### Selecting from crystals that contain zinc by formation energy

Of 15 crystals that contain zinc, one was sought with a formation energy of −1.555 eV/atom, within 0.070 eV/atom. The formation energy was calculated candidate by candidate, using PBEsol+D3 in SIESTA. Known from previous calculations, the mean nearest-neighbour distance of the candidates was as follows.

```json
[
  {"candidate": "ZnCdSn2O6", "structure": "R3", "mean nearest-neighbour distance (Å)": 2.066},
  {"candidate": "MgZn7O8", "structure": "R3m", "mean nearest-neighbour distance (Å)": 1.961},
  {"candidate": "ZnCd5SeS5", "structure": "P31m", "mean nearest-neighbour distance (Å)": 2.437},
  {"candidate": "Zn5Te4Se", "structure": "I-4", "mean nearest-neighbour distance (Å)": 2.539},
  {"candidate": "ZnSnO3", "structure": "R32", "mean nearest-neighbour distance (Å)": 2.036},
  {"candidate": "ZnCd2Te3", "structure": "Pm", "mean nearest-neighbour distance (Å)": 2.695},
  {"candidate": "ZnCdO2", "structure": "P3m1", "mean nearest-neighbour distance (Å)": 2.027},
  {"candidate": "ZnPbI4", "structure": "P3m1", "mean nearest-neighbour distance (Å)": 3.024},
  {"candidate": "Mg5ZnSe6", "structure": "Cmmm", "mean nearest-neighbour distance (Å)": 2.682},
  {"candidate": "Zn2HgSe2S", "structure": "I-4m2", "mean nearest-neighbour distance (Å)": 2.422},
  {"candidate": "Mg2Zn3O5", "structure": "R3m", "mean nearest-neighbour distance (Å)": 1.966},
  {"candidate": "MgZnCdS3", "structure": "P3m1", "mean nearest-neighbour distance (Å)": 2.388},
  {"candidate": "Mg5ZnS6", "structure": "Cmmm", "mean nearest-neighbour distance (Å)": 2.559},
  {"candidate": "Mg5ZnO6", "structure": "Cmmm", "mean nearest-neighbour distance (Å)": 2.099},
  {"candidate": "Zn2In2O5", "structure": "P6_3/mmc", "mean nearest-neighbour distance (Å)": 2.015}
]
```

The next candidate was chosen using earlier results for crystals that contain zinc, in which a larger mean nearest-neighbour distance mostly came with a higher formation energy.

First candidate: Zn2In2O5. Its formation energy came out as −1.658 eV/atom. Result too low. Moved to a larger mean nearest-neighbour distance with ZnCdSn2O6 (2.066 Å): −1.597 eV/atom. ZnCdSn2O6 met the target with −1.597 eV/atom, after two runs.